# Candidates among crystals that contain gallium with a prescribed formation energy

Which of 12 crystals that contain gallium has a formation energy of -0.2423 eV/atom, within 0.0300 eV/atom? The formation energy is calculated for one candidate at a time, with PET-MAD-S 1.6 in UPET.

Values of the mean nearest-neighbour distance from earlier calculations are given below for all candidates.

```
candidate	mean nearest-neighbour distance (Å)
GaInN2 (R-3m)	2.19
ScGa2InN4 (Imma)	2.16
ZnGaHgAs2 (P2/m)	2.67
Ga4GeSb2Se (I-42m)	2.51
Ga3As2P (Cmc2_1)	2.39
GaInBiSb (R3m)	2.77
AlGaIn4N6 (P3m1)	2.03
Ga3BSb4 (P3m1)	2.51
AlGa2In3As6 (P3m1)	2.51
Al3Ga3As2P4 (Cm)	2.38
Al3Ga2BN6 (Cm)	1.79
Al2Ga3InSb6 (Cm)	2.67
```

Among crystals that contain gallium, a larger mean nearest-neighbour distance has mostly been found together with a higher formation energy in earlier results, and the selection was guided accordingly.

1. For the first candidate, ScGa2InN4, a value of -0.5988 eV/atom is found.
2. A crystal with a larger mean nearest-neighbour distance is required, as the last value is too low. Ga4GeSb2Se, whose mean nearest-neighbour distance is 2.51 Å, yields -0.2587 eV/atom.

The target of -0.2423 eV/atom is matched within the tolerance by this crystal, and the search was closed after two runs.